# Search among crystals that contain phosphorus for a target estimated Vickers hardness

Objective: an estimated Vickers hardness of 6.97 GPa ± 0.10 GPa among 11 crystals that contain phosphorus. Method: PET-MAD-S 1.6 in UPET 0.3.1, one candidate per run.

The volume per atom of each candidate is known from earlier calculations and is listed below.

| candidate | structure | volume per atom (Å³) |
|---|---|---|
| AlGa3SbP3 | Amm2 | 22.4 |
| AlGaPN | Pmm2 | 15.1 |
| GaIn2AsP2 | Cm | 24.6 |
| Al4In2Sb4AsP | Cm | 28.5 |
| In4SbAsP2 | Cm | 28.5 |
| AlIn5As2P4 | P3m1 | 25.9 |
| Ga3AsPN | P3m1 | 18.0 |
| AlGa5As2P4 | P3m1 | 21.3 |
| Ga2In2Sb3P | Fmm2 | 29.4 |
| In5Sb3P2 | R3m | 31.1 |
| Ga2InP3 | I-4m2 | 22.0 |

Earlier results for crystals that contain phosphorus show that those with a larger volume per atom mostly have a lower estimated Vickers hardness. This guides the choice of candidates.

Starting with AlGaPN, the calculated estimated Vickers hardness is 10.75 GPa.

The value exceeds the target. Next is GaIn2AsP2, which has a larger volume per atom (24.6 Å³). Result: 5.24 GPa.

Fitting a straight line to the last two results gives a volume per atom near 21.6 Å³. AlGa5As2P4, with 21.3 Å³, is closest among those left and returns 6.86 GPa.

Below target. The next candidate, Ga3AsPN, has a smaller volume per atom of 18.0 Å³ and returns 7.44 GPa.

Result of four runs: the target of 6.97 GPa was not reached. According to the data collected and the rule used to choose candidates, the wanted crystal should have its volume per atom between 18.0 Å³ and 21.3 Å³. No untried candidate lies in that interval. The nearest value was 6.86 GPa, for AlGa5As2P4.